The aim is to find the pressure that brings the lattice parameter c of CaCN2 (R-3m) to 14.7964 Å, within 0.0050 Å. We answer this with PBE in VASP. The available settings are limited to 0, 2, 4, 6 and 8 GPa.

At 0 GPa, the first calculation yields 14.8649 Å. So far the result is too high. From physics, pressure usually shortens the lattice parameters. This points to 2 GPa, and the run gives 14.8272 Å. The last two runs define a straight line that meets the target at about 3.6 GPa. We therefore calculate at 4 GPa, the nearest option, which gives 14.7985 Å. This lies within the tolerance of the target, and the search ends here.